The aim is to find the biaxial strain in the (001) plane that brings the density of Zr3HfO8 (Pmm2) to 7.25 g/cm³ within 0.02 g/cm³. We calculate this with MACE-MPA-0+D3(BJ) in MACE. We compute this quantity only at -3, -2, -1 and 0 %.

The search begins at 0 %, which yields 7.03 g/cm³.

With the current value too low, we turn to −1 %, because stretching a crystal usually lowers its density. This run yields 7.13 g/cm³.

A linear estimate from the last two runs puts the target near −2.2 %, so we run at −2 %, the closest available setting, and obtain 7.24 g/cm³.

This run satisfies the tolerance and completes the search.